## Finding a crystal with a chosen exciton binding energy among crystals of three elements

The question: which of 12 crystals of three elements has an exciton binding energy of 0.71 eV, within 0.05 eV? The exciton binding energy is calculated with G0W0+BSE in VASP 6.6.1, one candidate at a time. Structure relaxation was done separately, with r2SCAN. For each candidate, earlier calculations provide the refractive index at 589 nm with excitons. These values are collected below.

| candidate | refractive index at 589 nm, with excitons |
|---|---|
| Ge4PbO9 (C2) | 2.05 |
| TiGe3O8 (P-4m2) | 1.58 |
| WSnO5 (C2) | 2.22 |
| CdTiO3 (R3c) | 2.40 |
| SrWO4 (I4_1/a) | 1.87 |
| CaMoO4 (I4_1/a) | 1.98 |
| Ti3GeO8 (P-4m2) | 1.73 |
| SrZrO3 (I4/mcm) | 2.15 |
| TiSi3O8 (Cmmm) | 1.99 |
| Ta3NbO10 (P1) | 2.47 |
| HfSiO4 (F-43m) | 1.58 |
| BaCN2 (R-3m) | 1.83 |

Earlier results on crystals of three elements help here. Where the refractive index at 589 nm with excitons is higher, the exciton binding energy is mostly smaller. The next candidate is chosen on this basis.

We calculate Ta3NbO10 first. Its exciton binding energy is 0.47 eV. The last result is too low. So the next candidate has a lower refractive index at 589 nm with excitons: CdTiO3, at 2.40. It gives 0.47 eV. The result is too low. WSnO5 has a lower refractive index at 589 nm with excitons, namely 2.22. It comes out at 0.72 eV. This is the crystal we were looking for. Its result matches the target, 0.71 eV.